**Search among single layers for a set electron affinity**

There are 10 single layers. We need one with an electron affinity of 5.254 eV within 0.100 eV. Each candidate is run separately with PBE in PySCF 2.15.1. Earlier calculations give the band gap of each candidate:

```
candidate,band gap (eV)
BN,4.65
Ge3SnBr2N2,0.84
AlN,3.00
In2TeS,1.33
Bi2Sb2TeSe5,0.61
PtS2,1.83
BiCl3,3.32
GaN,2.14
Bi2S3,1.08
InS,1.68
```

Guide for the choice: among single layers, a larger band gap has mostly come with a smaller electron affinity in earlier results.

BN is calculated first and gives 1.179 eV. Too low, so we look for a smaller band gap. Ge3SnBr2N2 has 0.84 eV. It gives 4.697 eV. Too low. We choose Bi2Sb2TeSe5, with a smaller band gap of 0.61 eV. It gives 5.199 eV. This crystal fits the target 5.254 eV. The search ends here, after three runs.